Finding the pressure at which ScAl3 (Cu3Au type) reaches a given density

To find the pressure that gives ScAl3 (Cu3Au type) a density of 3.39 g/cm³ within 0.03 g/cm³, I ran PBEsol calculations in SIESTA. The available settings for runs are 0, 5, 10, 15 and 20 GPa, and no others.

Starting at 0 GPa gives 3.09 g/cm³. The value so far is too low. Since pressure raises the density, the next run was 5 GPa, which gave 3.25 g/cm³. The linear estimate from the last two runs is about 9.4 GPa. The closest setting available is 10 GPa, giving 3.39 g/cm³. This lies within the tolerance of the target, which ends the search.

All runs described above are listed below in the order they were made.

```
pressure (GPa)  density (g/cm³)
0                          3.09
5                          3.25
10                         3.39
```